Among 12 crystals of the NiAs type, we want the one that reaches a minimum optical phonon frequency of 39.1 cm⁻¹, within 4.0 cm⁻¹. We compute the minimum optical phonon frequency with PET-MAD-S 1.6 in UPET 0.3.1, one crystal after another. We know the mean nearest-neighbour distance of every candidate from earlier calculations. The table shows them.

```
candidate  mean nearest-neighbour distance (Å)
PtSb                                      2.78
NbC                                       2.26
TiN                                       2.15
TaN                                       2.21
PdSn                                      2.74
ThBi                                      3.28
CuBi                                      2.71
PdSe                                      2.65
NiSn                                      2.57
GaSn                                      2.91
SnPb                                      3.19
PtGe                                      2.59
```

We lean on a trend from earlier results. In crystals of the NiAs type, the ones with a larger mean nearest-neighbour distance mostly show a lower minimum optical phonon frequency, and that tells us where to look.

First up is PdSn. It comes out at 107.0 cm⁻¹. Since we're above the target, we try SnPb, with its larger mean nearest-neighbour distance of 3.19 Å. It gives 40.0 cm⁻¹. That is the one we want, so we stop the search after two runs.